To identify which of 13 crystals that contain ruthenium has a density of states near the Fermi level of 0.728 states/eV per atom, within 0.030 states/eV per atom, candidates are calculated singly with PBE in CP2K 2026.2. All structures were relaxed with PBEsol before these calculations.

Each candidate is listed below with its mean atomic mass, which is already known.

```
candidate           mean atomic mass (u)
TiNbAl2Ru4 (Pmm2)                     75
Ru2P (P-62m)                          78
RuSi (CsCl type)                      65
HfTiRuN3 (P3m1)                       62
PtRu3 (R-3m)                         125
LaRu2P2 (I4/mmm)                      81
NbAlCoRu (P4mm)                       70
Sr2TiRuO6 (P4/mmm)                    42
TaAlAgRu (I-4m2)                     104
PdRuSi4 (R-3m)                        53
Ir6Ru (C2/m)                         179
BaSrRu2O6 (Fm-3m)                     52
Ni3IrRu4 (Fmm2)                       97
```

In earlier results for crystals that contain ruthenium, the density of states near the Fermi level is mostly higher when the mean atomic mass is higher. This relation is used to select the next candidate.

The first candidate is BaSrRu2O6, with a calculated density of states near the Fermi level of 0.511 states/eV per atom. With the result too low, the search turns to a higher mean atomic mass. Ru2P, with 78 u, gives 0.898 states/eV per atom. The linear estimate from the last two results is a mean atomic mass of about 67 u. RuSi, with 65 u, is the nearest remaining candidate. Its result is 0.122 states/eV per atom. From a straight line through the last two results, the target corresponds to a mean atomic mass of about 75 u. The nearest candidate left is TiNbAl2Ru4, with 75 u. It gives 0.705 states/eV per atom. This matches the target within the tolerance, so this crystal is the one sought.